### Finding the biaxial strain in the (100) plane that gives MgZnO2 (P-4m2) the right density

To settle which biaxial strain in the (100) plane yields a density of 4.20 g/cm³ for MgZnO2 (P-4m2), within 0.01 g/cm³, a series of PET-MAD-S 1.6+D3(BJ) calculations was run in UPET. Because runs can only be performed at -1.2, 0, +1.2 and +2.4 %, the question comes down to choosing among these settings.

Starting at 0 %, the calculation returns 4.32 g/cm³.
So far the result is too high. Physics offers a guide here: stretching a crystal usually lowers its density. Following that hint, the next run uses +1.2 % and yields 4.26 g/cm³.
Fitting a straight line to the last two points puts the target near +2.4 %. At +2.4 %, the nearest setting available, the result is 4.20 g/cm³.
This result is close enough to the target of 4.20 g/cm³, and the search stops.